The target is a volume per atom of 24.1 Å³, with a tolerance of 0.6 Å³. There are 11 crystals of space group Cm to choose from. We calculate them one at a time, with PET-OMat-S+D3(BJ) in UPET 0.3.1. Here are the candidates with their mean atomic mass. These values are known in advance.

| candidate | mean atomic mass (u) |
|---|---|
| ScAlInN3 | 38.1 |
| GaIn5Se5S | 89.2 |
| AlGa5As2P4 | 54.1 |
| AlGaIn4Sb6 | 107.2 |
| Ga5InP6 | 54.1 |
| AlGaIn2AsP3 | 61.8 |
| HfTi3O8 | 37.5 |
| Cd5HgS6 | 79.6 |
| Mo2TeS3 | 69.3 |
| WMoSeS3 | 75.8 |
| AlGa2As3 | 65.2 |

The mean atomic mass is a good guide here. For crystals of space group Cm, earlier results show that a higher mean atomic mass mostly means a larger volume per atom. We choose candidates with this in mind.

Our first choice is ScAlInN3. For it we obtain 13.3 Å³. The result is below what we want. We turn to GaIn5Se5S, which has a higher mean atomic mass of 89.2 u. Its calculation gives 28.1 Å³. By a straight line through the last two points, the target lies near 75.4 u in mean atomic mass. WMoSeS3 (75.8 u) is nearest and gives 18.2 Å³. A straight line through the last two results puts the target at a mean atomic mass of about 83.8 u. Of the remaining candidates, Cd5HgS6 comes nearest (79.6 u), and it gives 25.3 Å³. After four runs, the search has not found the crystal it was looking for. The search rule and the results so far both point to a mean atomic mass between 75.8 u and 79.6 u. We checked the remaining candidates against this range. None of them falls inside it. For comparison, the closest result was 25.3 Å³, for Cd5HgS6.